### Which value of the pressure brings ZnSiN2 (P-6m2) to the wanted volume per atom

My goal was a volume per atom of 11.22 Å³ for ZnSiN2 (P-6m2), within 0.03 Å³, by adjusting the pressure. I did the calculations in Quantum ESPRESSO at the PBE+D3(BJ) level. Any run I do has to be at one of 0, 1.5, 3 and 6 GPa, as no other settings are possible.

At 0 GPa, the first result was 11.56 Å³. The value so far was too high. Since pressure lowers the volume per atom, I knew which side to go to, and the next run at 1.5 GPa gave 11.39 Å³.

The last two runs, joined by a straight line, point to about 3.0 GPa. I went with 3 GPa, the closest I could do, which gave 11.24 Å³. That falls within the tolerance, so I did not need further runs. It took three runs in all.